Control of volume per atom in Mg2Si (antifluorite) by strain along [111] under uniaxial stress

This study identifies, by calculation, the strain along [111] under uniaxial stress required for the volume per atom of Mg2Si (antifluorite) to equal 21.259 Å³ within 0.020 Å³. All runs use WC as implemented in GPAW 26.7.0. The settings considered here are limited to -1.6, -0.8, 0, +0.8 and +1.6 %.

A first run is performed at 0 % and gives 21.147 Å³. The present value is too low. Because stretching a crystal usually gives it more volume, the appropriate next setting is +0.8 %, and this yields 21.257 Å³. The result agrees with 21.259 Å³ to within the tolerance, so the search ends here, after two runs in total.